PrO2 (fluorite): setting the volume per atom by means of the pressure

The question is at which pressure the volume per atom of PrO2 (fluorite) reaches 12.489 Å³, within 0.030 Å³. Calculations with MS2 in VASP provide the answer. Calculations are available only at 0, 2, 4, 6 and 8 GPa, so the search is confined to these settings.

The first calculation, at 0 GPa, gives 13.092 Å³.
Because pressure lowers the volume per atom, a result that is too high points to the side of the range where 4 GPa lies, and the run at that setting gave 12.781 Å³.
A straight line through the last two results reaches the target at about 7.8 GPa. The nearest available setting is 8 GPa, which gives 12.505 Å³.
This is close enough to the target of 12.489 Å³, and the search ended after three runs.